The question was which of 13 crystals of space group P-6m2 has a mean nearest-neighbour distance of 1.9605 Å, within 0.0300 Å. The mean nearest-neighbour distance was calculated with PET-OMat-S in UPET, for one candidate at a time.

Below, each candidate is given with its mean atomic mass, which was known in advance.

```json
[
  {"candidate": "La2Co2I", "mean atomic mass (u)": 105},
  {"candidate": "LiCdB2", "mean atomic mass (u)": 35},
  {"candidate": "Al5Co3Ni2", "mean atomic mass (u)": 43},
  {"candidate": "Mn6GaSn", "mean atomic mass (u)": 65},
  {"candidate": "NbW2CN2", "mean atomic mass (u)": 83},
  {"candidate": "La2NiSi3", "mean atomic mass (u)": 70},
  {"candidate": "Sc2CuSiN4", "mean atomic mass (u)": 30},
  {"candidate": "Ni2AsP", "mean atomic mass (u)": 56},
  {"candidate": "MgZnO2", "mean atomic mass (u)": 30},
  {"candidate": "Y2MgGeS6", "mean atomic mass (u)": 47},
  {"candidate": "SiSn", "mean atomic mass (u)": 73},
  {"candidate": "ZrWB4", "mean atomic mass (u)": 53},
  {"candidate": "In3BrCl2", "mean atomic mass (u)": 83}
]
```

Earlier results for crystals of space group P-6m2 show that those with a higher mean atomic mass mostly have a larger mean nearest-neighbour distance, and this was used to guide the choice of candidates.

The first calculation was done for Al5Co3Ni2 and gave a mean nearest-neighbour distance of 2.5272 Å.

The result exceeded the target, and Sc2CuSiN4, whose mean atomic mass was 30 u, was chosen for its lower mean atomic mass. It gave 1.9570 Å.

This crystal is therefore the one that was looked for, and the search was ended there.